The task is to find the pressure at which the mean nearest-neighbour distance of Sn (diamond) reaches 2.73 Å, within 0.01 Å. Each run is a PBEsol calculation in VASP. Only the settings 0, 2, 4 and 6 GPa are supported for runs.

The first run, at 0 GPa, gives 2.83 Å.

The current value is too high. Since pressure usually brings the atoms closer together, the next run uses 4 GPa, which gives 2.76 Å.

Drawing a straight line through the last two results puts the target near 5.7 GPa. The next run uses 6 GPa and gives 2.73 Å.

At 6 GPa the value is 2.73 Å, which meets the target. The search ends after three runs.